Matching a wanted Young's modulus among crystals with the cubic perovskite structure

To find which of 9 crystals with the cubic perovskite structure reaches a Young's modulus of 320.62 GPa, to within 10.00 GPa, the candidates go through optB88-vdW calculations in SIESTA one at a time. The following table lists the mean nearest-neighbour distance of the candidates, known from earlier calculations.

| candidate | mean nearest-neighbour distance (Å) |
|---|---|
| GaBiO3 | 2.119 |
| KPbCl3 | 3.070 |
| BaTaO3 | 2.228 |
| RbHgBr3 | 3.023 |
| CaTaO3 | 2.171 |
| YAlO3 | 2.013 |
| KHgCl3 | 2.884 |
| SrTaO3 | 2.193 |
| LaGaO3 | 2.123 |

A pattern from earlier results for crystals with the cubic perovskite structure helps here: those whose mean nearest-neighbour distance is larger mostly have a Young's modulus that is lower.

The first candidate is RbHgBr3, with a Young's modulus of 28.81 GPa. The value falls short, which calls for a smaller mean nearest-neighbour distance. Next comes YAlO3, with 2.013 Å, and it yields 353.12 GPa. A straight-line estimate from the last two runs calls for a mean nearest-neighbour distance of around 2.114 Å. Next comes GaBiO3, the nearest remaining candidate at 2.119 Å, which gives 238.47 GPa. Across three runs, the results and the guiding rule narrowed the likely mean nearest-neighbour distance of the wanted crystal to between 2.013 Å and 2.119 Å. Yet the list of untried candidates holds none in that range. The search therefore closes with YAlO3 as the closest result, at 353.12 GPa.